### Finding the pressure that gives YZn (CsCl type) a target volume per atom

To find the pressure that brings the volume per atom of YZn (CsCl type) to 21.576 Å³ (within 0.090 Å³), I ran a series of PBE calculations in GPAW. The only settings I can do runs at are 0, 2, 4 and 6 GPa.

At 0 GPa the first calculation gives 22.810 Å³. So far the value is too high. We know that pressure lowers the volume per atom, so the next setting I tried was 2 GPa. It gave 22.118 Å³. The straight line through the last two results hits the target around 3.6 GPa. The closest setting is 4 GPa, and that gives 21.518 Å³. That falls inside the tolerance, and the search took three runs in total.